This exercise finds the thickness of a film with (111) faces giving CdF2 (fluorite) an electron affinity of 4.996 eV, within 0.004 eV. All runs are revPBE+D3(BJ) calculations in Quantum ESPRESSO 7.5. These calculations start from structures relaxed with PBE. Only the settings 9.5, 12.7, 15.9 and 19 Å are available for runs.

A first run at 9.5 Å returns 4.933 eV. The first result, taken at an end of the range, was too low. This leaves only one direction open. Running with 12.7 Å gives 4.974 eV. The step helped but was too small. At 15.9 Å the result is 4.997 eV. This falls within the tolerance. The search is complete after three runs.